I wanted to know at which share of Te replaced by Se the lattice parameter c of WTe2 (P6_3/mmc) reaches 13.5709 Å, within 0.0500 Å. I answered this with calculations using LDA in SIESTA. I can only run the calculation at the following settings: 0, 25, 50, 75 and 100 %.

My first run was at 75 %, and the result is 13.0795 Å. That is too low, and one run does not show which way to go, so I made a second run at 50 %. It gives 13.3178 Å. The linear estimate from the last two runs is about 23 %. I used 25 %, the nearest setting available, and it gives 13.5954 Å. The result meets the target of 13.5709 Å within the tolerance, so the search ends after three runs.

The runs described above are listed below in chronological order.

```json
[
  {"share replaced (%)": 75, "c (Å)": 13.0795},
  {"share replaced (%)": 50, "c (Å)": 13.3178},
  {"share replaced (%)": 25, "c (Å)": 13.5954}
]
```